For HfPbO3 (cubic perovskite), we search for the pressure that yields a density of 10.592 g/cm³ within 0.040 g/cm³, running PBEsol calculations in VASP. Only the settings 0, 4, 8 and 16 GPa enter the calculations, so the answer must come from among them.

Starting at 0 GPa, we find 10.395 g/cm³. The search now has a value that is too low. Because pressure raises the density, it turns to 8 GPa, and this run produces 10.822 g/cm³. The two most recent runs define a straight line that meets the target at about 3.7 GPa. The run at 4 GPa, the nearest available setting, gives 10.616 g/cm³. The value now falls within the tolerance, which ends the search after three runs.